I ran PBEsol in VASP 6.6.1 to find the biaxial strain in the (0001) plane at which HfNi6Si3Ge3 (P-6m2) reaches a volume per atom of 12.1 Å³. The tolerance was 0.1 Å³. At the moment the only settings I can compute are -2.25, -1.5, -0.75 and 0 %.

The first run, at 0 %, gives 12.5 Å³. Right now the value is too high. Since stretching a crystal usually gives it more volume, I moved to -1.5 %. The value there is 12.3 Å³. The direction was right, the distance too short. The next run, at -2.25 %, gives 12.1 Å³. This is close enough to 12.1 Å³. The search ends after three runs.